Here the question is which of 12 crystals of space group F-43m gives a band gap of 2.19 eV. A deviation of 0.10 eV is allowed. The band gap is calculated candidate by candidate, using LDA in SIESTA 5.4.2. Earlier calculations give the mean nearest-neighbour distance of each candidate. The table lists them.

| candidate | mean nearest-neighbour distance (Å) |
|---|---|
| MgIn4CdS8 | 2.5181 |
| BaSrScTaO6 | 2.1541 |
| CsRbInAgCl6 | 2.7284 |
| ZnAl4CdO8 | 1.9244 |
| MgGa4CdO8 | 2.0003 |
| Cu2AuSb | 2.7511 |
| BeSO4 | 1.4868 |
| BaTiSnPbO6 | 2.1302 |
| SnSiO4 | 1.6616 |
| BaSiSO6 | 1.8531 |
| KBaZrNbO6 | 2.1701 |
| TiZnGaIr | 2.6223 |

Earlier results cover crystals of space group F-43m. In them, the band gap is mostly smaller where the mean nearest-neighbour distance is larger. This helps decide which candidate to try.

1. The search begins with MgGa4CdO8. The band gap is 2.40 eV.
2. That is too high. So the next crystal should have a larger mean nearest-neighbour distance. The choice is BaTiSnPbO6, with a mean nearest-neighbour distance of 2.1302 Å. It gives 2.96 eV.
3. BaTiSnPbO6 shows the limits of the guide. Its result is further from the target. The mean nearest-neighbour distance does not explain everything. The search goes on. To bring the value down, the next candidate has a larger mean nearest-neighbour distance: KBaZrNbO6 (2.1701 Å). It returns 2.21 eV.

This crystal meets the target of 2.19 eV. The search is complete.